## Finding a target electron affinity among films with (0001) faces

Target: an electron affinity of 4.21 eV ± 0.20 eV, among 15 films with (0001) faces. Each electron affinity is calculated individually with PBEsol in the unnamed plane-wave code.

For each candidate, the band gap is already known from previous calculations:

| candidate | crystal structure | film | band gap (eV) |
|---|---|---|---|
| Gd2SeO2(0001) | – | 12 Å, Se at the surface | 0.7 |
| Y2O3(0001) | P-3m1 | 5.8 Å | 3.9 |
| BaMo3Te3(0001) | P6_3/m | 4.6 Å | 0.8 |
| Gd2O3(0001) | P-3m1 | 17.5 Å | 3.0 |
| Ge(0001) | P6_3/mmc | 13.1 Å, H-capped | 0.2 |
| Si7S2O12(0001) | – | 13 Å, S at the surface | 2.9 |
| SiGe(0001) | R-3m | 19.2 Å, H-capped | 0.7 |
| MgTiO3(0001) | R-3 | 13.9 Å | 3.6 |
| Ge3N4(0001) | P6_3/m | 4.6 Å | 0.5 |
| LiNbO3(0001) | R-3 | 4.7 Å | 4.1 |
| GeO2(0001) | P3_221 | 11.4 Å | 3.5 |
| Te(0001) | P3_221 | 6.0 Å | 0.5 |
| TiNiO3(0001) | R-3 | 9.0 Å | 0.5 |
| SnO2(0001) | P3_221 | 14.6 Å | 1.6 |
| MgNiO3(0001) | R-3 | 13.5 Å | 0.7 |

Earlier results for films with (0001) faces show that those with a larger band gap mostly have a smaller electron affinity. This guides the choice of the next candidate. We start with Gd2O3(0001). Its electron affinity comes out as 2.84 eV. The value falls short. SnO2(0001), with a smaller band gap of 1.6 eV, is tried next and gives 5.81 eV. The result is above the target. We move to a larger band gap and try Si7S2O12(0001) (2.9 eV), which gives 4.21 eV. This is within tolerance: Si7S2O12(0001) gives 4.21 eV for a target of 4.21 eV, after three runs.